We look for the uniaxial strain along x that brings the pressure of TlBiS2 (R-3m) to -0.6 GPa, to within 0.1 GPa, calculating with PBEsol in the unnamed code. The settings available for the runs were +0.6, +1.2, +1.8, +2.4 and +3 %, and no others.

Starting with +0.6 %, we get -0.3 GPa.
The value so far is too high. Since stretching a crystal lowers the pressure in it, the next setting should lie on the side that corrects this, so we try +1.2 %, which gives -0.6 GPa.
That is close enough to the target of -0.6 GPa, and the search stops after two runs.